The strain along [111] under uniaxial stress at which HfTiPb2O6 (Fm-3m) has the wanted band gap

The question is which strain along [111] under uniaxial stress gives HfTiPb2O6 (Fm-3m) a band gap of 2.72 eV, to within 0.01 eV. I answered it with SCAN calculations in VASP 6.6.1. Runs are only available at 0, +1.5, +3 and +4.5 %.

The first run, at 0 %, gives 2.81 eV.

The value from the first run, at the edge of the available settings, is too high. That leaves one direction only, and +3 % gives 2.72 eV.

That is close enough, so the search stops after two runs.